We want to find the strain along [0001] under uniaxial stress at which the band gap of B2O3 (P3_121) reaches 6.389 eV, within 0.006 eV. To answer this, we run calculations with PBEsol in VASP 6.6.1. Only the settings -3, -1.5, 0, +1.5 and +3 % are open to us for calculations.

We start at 0 % and obtain 6.334 eV.

We are below the target but cannot yet tell which way to go, so we run at −3 % as well. This gives 6.385 eV. This meets the target of 6.389 eV within the tolerance, and the search finishes after two runs.